Search over biaxial strain in the (010) plane for a chosen mean nearest-neighbour distance of Al2In2Bi3P (Pmm2)

Which biaxial strain in the (010) plane brings the mean nearest-neighbour distance of Al2In2Bi3P (Pmm2) to 2.601 Å, give or take 0.002 Å? The answer comes from PBEsol calculations in VASP. The data set covers -2.4, -1.2, 0, +1.2 and +2.4 % and no intermediate settings.

The search opens with a run at 0 %, which gives 2.620 Å. It is known that stretching a crystal usually moves its atoms apart. With the current value too high, the next setting is -1.2 %, and it gives 2.609 Å. Drawing a straight line through the last two results puts the target near -2.1 %. The closest setting on offer, -2.4 %, gives 2.600 Å. Since this lies within the tolerance of the target, no further runs are needed.